Calculations with PBE in CP2K are made, one candidate after another, to find which of 11 crystals that contain barium reaches a band gap of 3.50 eV within 0.10 eV. The table below gives, for each candidate, the formation energy obtained in earlier calculations.

```
candidate   structure  formation energy (eV/atom)
BaSr2Hf3O9      P-3m1                     -3.4279
Ba2ZrHfO6       Fm-3m                     -3.3664
BaSrZrSnO6        I-4                     -2.7044
BaSrZrHfO6      F-43m                     -3.3521
Ba3CaH8         Pm-3m                     -0.4575
BaSrCaReS6        I-4                     -1.2598
BaSrHfTiO6       Pmm2                     -3.2719
BaCaZr2O6      P4/mmm                     -3.2121
Ba2SrTi3O9     P4/mmm                     -3.1091
BaAl2Ga2         Imm2                     -0.3596
Ba3ZrHf2O9       Cmmm                     -3.3782
```

For crystals that contain barium, previous results indicate that the band gap is mostly smaller where the formation energy is higher. The choice of the next candidate is based on this trend.

The search begins with Ba2SrTi3O9. Its band gap is calculated to be 1.68 eV. The value lies below the target. The search therefore turns to BaSr2Hf3O9, whose formation energy of -3.4279 eV/atom is lower, and obtains 3.67 eV. On a linear estimate from the two most recent results, the target corresponds to a formation energy near -3.4007 eV/atom. The closest remaining candidate is Ba3ZrHf2O9, at -3.3782 eV/atom. Its result is 3.45 eV. Since this result is within the tolerance, the crystal in question is the one looked for.